Biaxial strain in the (001) plane required for a target density in Pd3PtGe4 (Pm)

At which biaxial strain in the (001) plane does the density of Pd3PtGe4 (Pm) come to 10.25 g/cm³, to within 0.01 g/cm³? Calculations with MACE-MPA-0 in MACE are used to find out. Permitted settings for the runs: -3, -2, -1 and 0 %.

The search starts at 0 %, with a result of 10.08 g/cm³. Stretching a crystal usually lowers its density, and the value so far is too low. The next run accordingly uses −2 % and yields 10.25 g/cm³. This is within the tolerance, and the search ends.